# Searching films that contain potassium for a wanted ionisation energy

Here we ask which of 12 films that contain potassium comes within 0.100 eV of an ionisation energy of 5.372 eV. Calculations with PBEsol in VASP 6.6.1 are run for one candidate after another. Earlier calculations provide the band gap of every candidate, as listed here.

```
candidate	crystal structure	film	band gap (eV)
KCaCO3F(11-20)	P-6m2	12.7 Å	4.1
KTcO4(001)	I4_1/a	12.6 Å	3.4
CsKMnH6(110)	F-43m	12.0 Å	1.9
K3Ca3C3S2O7F3(11-20)	–	8 Å, S at the surface	3.5
K2S(111)	antifluorite	12.7 Å	2.2
KMnCuS2(100)	I-4m2	3.9 Å	0.2
K4NiPtH4(110)	P4/mmm	8.5 Å	0.2
K4PdPt(11-20)	R-3m	10.7 Å	0.9
KInS2(11-20)	R-3m	3.9 Å	2.7
K4ZnAsP(11-20)	R3m	11.3 Å	0.6
K2SBr2O5(11-20)	–	12 Å, S at the surface	3.1
CsKBr2(11-20)	P-3m1	9.4 Å	4.1
```

When choosing among films that contain potassium, it helps that a larger band gap has mostly gone with a higher ionisation energy in earlier results for such crystals. We let this guide the search.

First up is K2S(111). Its ionisation energy is 3.266 eV.

The value lies below the target, so we turn to KCaCO3F(11-20), whose band gap of 4.1 eV is larger. It comes out at 5.807 eV.

The value lies above the target, so we turn to K3Ca3C3S2O7F3(11-20), whose band gap of 3.5 eV is smaller. It comes out at 5.542 eV.

From a straight line through the previous two results, the target should sit at a band gap near 3.1 eV. The best match left is K2SBr2O5(11-20), whose band gap is 3.1 eV, and it gives 6.435 eV.

With K2SBr2O5(11-20) we ended up further from the target, contrary to the rule of thumb. Clearly band gap does not decide everything, and we continue. We are too high, which points to a crystal with a smaller band gap. With 2.7 eV, KInS2(11-20) fits, and it gives 5.373 eV.

This is the crystal that meets the target, found after five runs.